At what biaxial strain in the (001) plane does the volume per atom of VRuO4 (Cmmm) reach 10.00 Å³, within 0.01 Å³? Calculations with PBEsol in VASP answer this. Runs are possible only at -1, -0.5, 0, +0.5 and +1 %.

At 0 %, the result is 9.89 Å³. The value so far is too low. Since stretching a crystal usually gives it more volume, the next setting is +0.5 %. It gives 9.94 Å³. A straight line through the last two runs reaches the target near +1.10 %. The nearest available setting is +1 %, which gives 10.00 Å³. This is within the tolerance. The search ends.

Below is every run so far, listed in order of execution.

\begin{tabular}{lr}
\hline
strain (\%) & volume per atom (Å³) \\
\hline
0 & 9.89 \\
0.5 & 9.94 \\
1 & 10.00 \\
\hline
\end{tabular}